## Searching films with (100) faces that contain oxygen for a wanted electron affinity

Among 15 films with (100) faces that contain oxygen, the task is to find one with an electron affinity of 4.202 eV, within 0.200 eV. Candidates were run with LDA in GPAW, one by one. Be aware that the structures were not relaxed with the same method. The relaxation was done earlier with PBE.

The band gap of each candidate is known from earlier calculations and listed below.

| candidate | crystal structure | film | band gap (eV) |
|---|---|---|---|
| HfO2(100) | P4_2/nmc | 10.8 Å | 3.7 |
| Li2SO4(100) | P2_1/c | 8.1 Å | 5.8 |
| ZrHfO4(100) | Pmmn | 7.2 Å | 3.5 |
| CO2(100) | P4_12_12 | 4.1 Å | 4.7 |
| NbGaO4(100) | Cmmm | 13.1 Å | 1.1 |
| SnO2(100) | – | 7 Å, O at the surface | 1.5 |
| HfTiO4(100) | I-4m2 | 7.8 Å | 2.9 |
| ZrO2(100) | P4_2/nmc | 9.1 Å | 2.7 |
| ZnO(100) | P4_2/mnm | 11.2 Å | 1.0 |
| TiO2(100) | P4_2/mnm | 11.6 Å | 2.0 |
| TiSnPb2O6(100) | I4/m | 11.4 Å | 1.9 |
| BeO(100) | P4_2/mnm | 7.0 Å | 6.6 |
| HfSnO4(100) | Cmmm | 10.3 Å | 1.0 |
| AlGaWO6(100) | P-42_1m | 9.2 Å | 1.3 |
| SiGeO4(100) | P-42_1m | 6.5 Å | 2.8 |

For films with (100) faces that contain oxygen, previous calculations suggest a simple rule: where the band gap is larger, the electron affinity is mostly smaller. The next candidate is picked accordingly.

The first candidate is HfO2(100), whose electron affinity comes out at 2.483 eV. Too low, so we looked for a smaller band gap. The choice is TiO2(100), whose band gap is 2.0 eV, and the result is 5.959 eV. A linear estimate from the last two results points to a band gap near 2.9 eV. The closest remaining candidate is HfTiO4(100), at 2.9 eV, which yields 4.310 eV. This crystal is the one we were looking for, so the search stops here.